## Choosing the pressure at which TaNbO4 (Cmmm) attains a required lattice parameter b

We want the pressure at which TaNbO4 (Cmmm) has a lattice parameter b of 6.88 Å, within 0.01 Å. To find it, runs are made with MACE-MPA-0 in MACE 0.3.16. Runs are possible at 0, 5, 10 and 20 GPa and at no other settings.

We begin at 0 GPa, which gives 7.02 Å.

As things stand the result is too high. We know that pressure usually shortens the lattice parameters, and this points towards 10 GPa. That setting gives 6.95 Å.

A straight line through the last two runs reaches the target at about 20.0 GPa. The nearest available setting is 20 GPa, which gives 6.88 Å.

This is within the tolerance of the target, and the search is complete.

All of the runs set out above are collected in the following table, in the order in which they were made.

```
pressure (GPa)  b (Å)
0                7.02
10               6.95
20               6.88
```